Which of 13 crystals that contain silicon has a band gap of 7.20 eV, within a tolerance of 0.30 eV? To answer this, the band gap is computed for each candidate in turn with HSE06@PBE in GPAW 26.7.0. The crystal structures used in these calculations had previously been relaxed with r2SCAN.

The following table lists the candidates together with their mean atomic mass, which is already known.

| candidate | structure | mean atomic mass (u) |
|---|---|---|
| HfSi2SnO8 | I-4 | 40.11 |
| Si3Sn | Cmcm | 50.74 |
| ZrSi2GeO8 | Pm | 29.00 |
| SiO2 | rutile | 20.03 |
| HfSiO4 | I4_1md | 45.10 |
| Si2Sn | I-4m2 | 58.29 |
| SiSn | wurtzite | 73.40 |
| SiGeSnSe6 | Cc | 77.03 |
| HfSi2GeO8 | P3 | 36.27 |
| SiGe2 | C222_1 | 57.78 |
| Na3SiH7 | P4/mbm | 9.46 |
| ZnSiO3 | R-3c | 28.29 |
| CaLi2SiO4 | I-42m | 18.25 |

Prior results for crystals that contain silicon suggest that the band gap is mostly smaller where the mean atomic mass is higher, and the search makes use of this relation.

The search begins with SiSn, for which the calculation gives 0.68 eV.

Because this value is below the target, the next calculation concerns CaLi2SiO4, whose mean atomic mass is lower, at 18.25 u. It returns 7.22 eV.

Accordingly, this is the crystal sought, and no further candidates need to be examined.